**Finding the strain along [0001] under uniaxial stress at which CaMg2Bi2 (P-3m1) reaches a chosen volume per atom**

For CaMg2Bi2 (P-3m1), we look for the strain along [0001] under uniaxial stress that brings the volume per atom to 30.16 Å³, allowing a tolerance of 0.04 Å³. Each run is a calculation with PET-MAD-S 1.6 in UPET 0.3.1. We should keep in mind that runs can only be made at the following settings: -1.5, 0, +1.5 and +3 %.

Starting at +3 %, we find 31.03 Å³.

The value so far is too high. Since stretching a crystal usually gives it more volume, the next setting should lie on the side this indicates, and so we take 0 %, which gives 30.43 Å³.

The straight line through the two most recent results crosses the target close to -1.3 %. So we run at -1.5 %, the nearest setting, and get 30.15 Å³.

This result is within the tolerance, so the search is finished.